Of 12 crystals that contain aluminium, one is sought whose maximum zone-centre phonon frequency without LO shift is 772.81 cm⁻¹, within 20.00 cm⁻¹. Runs use r2SCAN in the unnamed code, one candidate after another. Each candidate has a known volume per atom from earlier calculations. They are as follows.

| candidate | volume per atom (Å³) |
|---|---|
| Al3AgAs2Se2 (P-4m2) | 23.8 |
| MgAl2O4 (spinel) | 9.4 |
| AlCuC2O6 (R-3) | 9.1 |
| Al2Mo (P4/mmm) | 19.0 |
| ScAlN2 (P-6m2) | 11.7 |
| AlGa3P4 (Amm2) | 20.3 |
| Al3Pt (Cu3Au type) | 14.8 |
| AlGa2As2P (P3m1) | 22.0 |
| AlCuSeS (I2_12_12_1) | 19.9 |
| Cs2AlAgCl6 (Fm-3m) | 26.8 |
| TaAlO4 (Pbcn) | 10.0 |
| Al3In2As2P3 (R3m) | 23.5 |

In earlier results for crystals that contain aluminium, the maximum zone-centre phonon frequency without LO shift was mostly lower where the volume per atom was larger. This rule, limited to crystals that contain aluminium, informs the selection. First candidate: Al3Pt. It gives 359.15 cm⁻¹. That is too low, so next comes a crystal with a smaller volume per atom: MgAl2O4, at 9.4 Å³. It gives 769.63 cm⁻¹. This crystal is the one sought. The search is complete after two runs.